## A wanted Young's modulus among crystals of space group P-43m that contain germanium

I look for a Young's modulus of 92 GPa, within 4 GPa, among 9 crystals of space group P-43m that contain germanium. Each candidate is calculated separately with PBEsol in VASP. The volume per atom of every candidate is already known from earlier calculations. I list them here.

| candidate | volume per atom (Å³) |
|---|---|
| Ti4PdPt3Ge4 | 17.20 |
| Li4Al4SiGe3 | 17.46 |
| GeSn4C3 | 18.70 |
| SiGe3C4 | 11.48 |
| Hf4Ni4GeSn3 | 17.78 |
| Si7Ge | 20.41 |
| Ti4Pt4Si3Ge | 16.76 |
| CaMg7Ge4 | 22.46 |
| Si3Ge5 | 21.61 |

Among crystals of space group P-43m that contain germanium, a larger volume per atom has mostly gone with a lower Young's modulus in earlier results. This guides my choice.

1. The first calculation, for GeSn4C3, gives 142 GPa.
2. Too high. Moving to a larger volume per atom, the next choice is Si7Ge (20.41 Å³), which yields 148 GPa.
3. Si7Ge went the wrong way, contrary to the rule of thumb. The volume per atom does not decide everything. The search goes on. To bring the value down, I chose CaMg7Ge4, whose volume per atom is larger at 22.46 Å³. Its result was 90 GPa.

That is the crystal sought. I needed three runs to find it.